Which of 14 crystals with the cubic perovskite structure has a lattice parameter a of 5.84 Å, within 0.07 Å? We calculated the lattice parameter a for one candidate at a time with PET-OMAD-S in UPET.

Known values of the mean atomic mass for the candidates are as follows.

| candidate | mean atomic mass (u) |
|---|---|
| SrSiO3 | 33 |
| CsGeI3 | 117 |
| CaHfO3 | 53 |
| KMgCl3 | 34 |
| CsHgBr3 | 115 |
| CsMgF3 | 43 |
| RbSnBr3 | 89 |
| KHgBr3 | 96 |
| CsSnBr3 | 98 |
| CaZrO3 | 36 |
| RbHgBr3 | 105 |
| CsGeBr3 | 89 |
| HfSnO3 | 69 |
| TlPbBr3 | 130 |

Earlier results for crystals with the cubic perovskite structure suggest that the lattice parameter a is mostly larger where the mean atomic mass is higher, and the search uses this as a guide.

For CaHfO3, the first candidate, the lattice parameter a is 4.06 Å. The result is below the target, so we moved to TlPbBr3, whose mean atomic mass is higher at 130 u. It gives 5.81 Å. This crystal matches the target of 5.84 Å, and the search stops.